## A target Young's modulus among crystals that contain scandium

The task is to find, among 11 crystals that contain scandium, a crystal whose Young's modulus is 178.2 GPa to within 7.0 GPa. I run PET-OMat-S calculations in UPET 0.3.1 for one candidate after another. The following table lists the volume per atom for every candidate, as known from earlier calculations.

| candidate | volume per atom (Å³) |
|---|---|
| Sc3InB (Pm-3m) | 20.642 |
| ScAlN2 (P4/mmm) | 10.209 |
| Sc4AlIn2N7 (R3m) | 11.517 |
| LiScC2 (P4/nmm) | 10.786 |
| Sc5InN6 (R32) | 13.853 |
| ScAl2Ga3N6 (Cm) | 11.826 |
| Sc3SnB (Pm-3m) | 20.190 |
| ScIn3B3 (R3m) | 21.172 |
| Sc5In2N7 (I-4m2) | 15.061 |
| Y3ScPt4Bi4 (P-43m) | 25.017 |
| Y3ScRh4 (Im-3m) | 19.396 |

Earlier results for crystals that contain scandium show that those with a larger volume per atom mostly have a lower Young's modulus. I use this to guide my choice.

My first calculation is for Y3ScRh4, and it gives 124.1 GPa.

The result lies below the target. Next I take Sc5In2N7, with a smaller volume per atom of 15.061 Å³, and obtain 122.5 GPa.

The rule of thumb fails for Sc5In2N7: its result lies further from the target. So the volume per atom is only part of the picture, and I keep searching. To bring the value up, I go to a crystal with a smaller volume per atom: Sc4AlIn2N7 (11.517 Å³). It gives 281.6 GPa.

A straight line through the last two results puts the target at a volume per atom of about 13.820 Å³. Of the crystals left, Sc5InN6 comes nearest, with 13.853 Å³, and it gives 184.3 GPa.

This candidate is the one I wanted, found after four runs.